Among 8 crystals of the CsCl type, the search looks for a density of states near the Fermi level of 0.52 states/eV per atom, allowing 0.03 states/eV per atom. Each candidate is calculated separately with PBE+D3(BJ) in GPAW. The table lists the mean nearest-neighbour distance of every candidate, taken from earlier calculations.

```
candidate	mean nearest-neighbour distance (Å)
LuAu	3.02
CdAg	2.87
ZnAg	2.70
AlSn	3.04
LuMg	3.17
LuHg	3.13
LaMg	3.38
LuAg	3.05
```

Previous results on crystals of the CsCl type indicate that the density of states near the Fermi level is mostly higher when the mean nearest-neighbour distance is larger. This trend directs the search.

1. Run 1: LaMg, with a density of states near the Fermi level of 1.00 states/eV per atom.
2. Above target, so the next candidate is LuAg, with a smaller mean nearest-neighbour distance of 3.05 Å. It gives 0.54 states/eV per atom.

This matches 0.52 states/eV per atom within the tolerance. The search ends here.